Goal: find among 10 films with (11-20) faces a crystal whose electron affinity is 2.79 eV, within 0.08 eV. Each candidate was calculated separately with PBE in SIESTA 5.4.2. From earlier calculations we had the following values of band gap for the candidates.

| candidate | crystal structure | film | band gap (eV) |
|---|---|---|---|
| AlN(11-20) | wurtzite | 7.8 Å | 2.784 |
| Al3GaSb2P2(11-20) | R3m | 6.2 Å | 0.161 |
| Pb5SeS4(11-20) | R-3m | 8.6 Å | 1.324 |
| InGaZnO4(11-20) | R3m | 6.7 Å | 1.594 |
| Pb2SeS(11-20) | R-3m | 8.6 Å | 1.259 |
| AlGaInP3(11-20) | P3m1 | 4.0 Å | 2.075 |
| Si2GeSn(11-20) | R3m | 8.2 Å, H-capped | 1.193 |
| BN(11-20) | wurtzite | 10.2 Å | 4.038 |
| MgZnO2(11-20) | R-3m | 4.6 Å | 0.217 |
| YAlO3(11-20) | R-3c | 8.0 Å | 3.917 |

Among films with (11-20) faces, a larger band gap had mostly gone with a smaller electron affinity in earlier results, and we chose candidates accordingly.

The first candidate was AlGaInP3(11-20), and its electron affinity came out as 3.56 eV. Too high. The next candidate, YAlO3(11-20), had a larger band gap of 3.917 eV and came out at 2.38 eV. Too low. The next candidate, AlN(11-20), had a smaller band gap of 2.784 eV and came out at 2.83 eV. This was the crystal we were looking for, so the search ended after three runs.